For LiYAgP2 (Pmmm), the strain along [010] under uniaxial stress is sought at which the transverse strain equals 0.3 % within a tolerance of 0.1 %. The calculations use PBEsol in VASP. At settings other than -2, -1, +1 and +2 %, no runs could be done.

At +2 %, the first calculation yields -0.6 %. It is known that a crystal that is stretched in one direction usually shrinks across it. With the current value too low, the search therefore moves to +1 %, where the result is -0.3 %. By a linear estimate based on the last two runs, the target lies at about -1.0 %. The next run is therefore at -1 %, with the result 0.3 %. The deviation from the target is now within the tolerance, and the search is concluded.